The target is a band gap of 1.54 eV, within 0.20 eV, and the candidates are 10 crystals that contain potassium. Calculations with HSE06@PBE in GPAW are run for one of them at a time. Before these calculations, the structures had been relaxed with a different method, r2SCAN. Each candidate's mean atomic mass is known in advance. Here they are.

```
candidate            mean atomic mass (u)
K2TaNbO6 (P4/mmm)                      45
KLaZr2O6 (I-42m)                       46
KF (rock salt)                         29
K2SnBiAsS6 (P3)                        61
KBiF4 (R-3m)                           54
KIO3 (R3m)                             43
KLaZr2O6 (Amm2)                        46
KNaIn2Te4 (I422)                      100
KCdCO3F (P-6m2)                        33
Cs2K3AgTeO2 (P-4m2)                    72
```

For crystals that contain potassium, earlier results suggest that where the mean atomic mass is higher, the band gap is mostly smaller. That points us toward the next candidate.

Our first choice is K2TaNbO6. The result is 3.48 eV. The result exceeds the target. Next comes K2SnBiAsS6, with a higher mean atomic mass of 61 u, and it gives 1.87 eV. Treating the last two results as lying on a straight line, we expect the target near a mean atomic mass of 64 u. We take Cs2K3AgTeO2, whose mean atomic mass of 72 u is closest, and get 2.57 eV. The result for Cs2K3AgTeO2 went against the rule of thumb, away from the target. This shows the mean atomic mass is not the whole story, and the search continues. We are above the target, so we move to a higher mean atomic mass and take KNaIn2Te4 (100 u). The result is 1.56 eV. With this crystal the target of 1.54 eV is met, and the search ends after four runs.